### The strain along [100] under uniaxial stress needed for a given volume per atom of Si5GeN8 (Pm)

Calculations with GFN1-xTB in tblite are used to find at which strain along [100] under uniaxial stress the volume per atom of Si5GeN8 (Pm) equals 11.64 Å³, within 0.01 Å³. Calculations are available only at -1.6, -0.8, 0, +0.8 and +1.6 %.

The first run, at 0 %, gives 11.56 Å³.

So far the value is too low. It is known that stretching a crystal usually gives it more volume, and this points to +0.8 % as the next setting. The calculation there gives 11.60 Å³.

A straight line through the last two runs reaches the target at about +1.60 %. The nearest available setting is +1.6 %, which gives 11.64 Å³.

The target is reached within the tolerance, and the search finishes here.